**Finding the share of Ga replaced by Al that gives Ga2InAs3 (I-4m2) a chosen lattice parameter c**

At which share of Ga replaced by Al does the lattice parameter c of Ga2InAs3 (I-4m2) reach 17.5609 Å, within 0.0030 Å? Calculations with PBEsol in SIESTA answer this. The choice is limited to 0, 25, 50, 75 and 100 %, since runs are possible only there.

The search starts at 100 %, which gives 17.5116 Å. Too low at the end of the range: the first run leaves only one side to search. Running 75 % next gives 17.5294 Å. A linear estimate from the last two runs puts the target near 31 %. The closest available setting is 25 %, which gives 17.5594 Å. The search therefore ends, since the result is within the tolerance.